For WSnO5 (Pm) I wanted the strain along [100] under uniaxial stress at which the band gap reaches 0.52 eV, within 0.04 eV. I searched for it with PBEsol calculations in VASP. The settings are limited to -2.4, 0, +1.2 and +2.4 %, so any run has to use one of them.

I started at 0 %, which gave 0.32 eV. The result lies below the target, but one run says nothing about the direction, so I added a run at +2.4 %. That gave 0.74 eV. Drawing a straight line through the last two results, I expected the target near +1.1 %. The closest setting I could use was +1.2 %, which gave 0.53 eV. Since this lies within the tolerance, no further runs were needed. The search took three runs in total.